The task: find the biaxial strain in the (001) plane that gives WMoO6 (P4mm) a mean nearest-neighbour distance of 1.829 Å, within 0.001 Å. We use PBE in VASP. Only the settings -1.5, -0.75, 0, +0.75 and +1.5 % are available for a run, and the search stays within them.

Starting at -0.75 %, we find 1.814 Å. The current result is too low. Since stretching a crystal usually moves its atoms apart, the next run moves to +0.75 %, which gives 1.829 Å. This lies within the tolerance, so the search stops after two runs.